How biaxial strain in the (0001) plane controls the density of Al3B3SbP2N3 (P31m)

Goal of this search: a density of 3.740 g/cm³ for Al3B3SbP2N3 (P31m), with a tolerance of 0.007 g/cm³. The setting varied is biaxial strain in the (0001) plane. Calculations use PET-OMat-S in UPET. The choice of settings is fixed. Calculations can be done at -0.75, 0, +0.75 and +1.5 %, and at no other values.

At +1.5 %, the first run gives 3.646 g/cm³. We know that stretching a crystal usually lowers its density. The current value is too low. This points to 0 % as the next setting. The result is 3.740 g/cm³. This is within the tolerance. The search ends.